Which of 14 crystals of space group P3m1 that contain antimony has a maximum zone-centre phonon frequency without LO shift of 324 cm⁻¹ within 10 cm⁻¹? To answer this, candidates were calculated one after another using LDA as implemented in CP2K 2026.2.

Earlier calculations provide the bulk modulus for every candidate. These values are collected in the following table.

| candidate | bulk modulus (GPa) |
|---|---|
| Ga2InSb3 | 51.66 |
| Al3BiSbAs | 56.80 |
| Bi2SbS3 | 49.46 |
| GaB2SbAs2 | 100.19 |
| InSbAsN | 75.63 |
| Bi2SbSe3 | 47.52 |
| Al4Sb3As | 59.50 |
| Ga3SbAsP | 69.30 |
| Al2InSb3 | 52.85 |
| Al3Sb2As | 60.85 |
| AlGa2Sb2As | 59.82 |
| AlGa2SbP2 | 74.09 |
| AgSbI4 | 34.79 |
| Al2GaSbAs2 | 65.63 |

Previous results for crystals of space group P3m1 that contain antimony show a general tendency for the maximum zone-centre phonon frequency without LO shift to be higher when the bulk modulus is higher, and candidates were chosen with this in mind.

1. Starting with Al3Sb2As, the calculated maximum zone-centre phonon frequency without LO shift is 362 cm⁻¹.
2. As the result exceeds the target, we turned to Al3BiSbAs, whose bulk modulus is lower (56.80 GPa). The calculated value is 356 cm⁻¹.
3. A linear estimate from the two most recent results places the target near a bulk modulus of 35.20 GPa. The nearest remaining candidate is AgSbI4, with 34.79 GPa, which yields 168 cm⁻¹.
4. The last two results, connected by a straight line, point to a bulk modulus of around 53.05 GPa. Of those remaining, Al2InSb3 lies nearest at 52.85 GPa and yields 325 cm⁻¹.

This crystal is therefore the one sought, and the search ends here.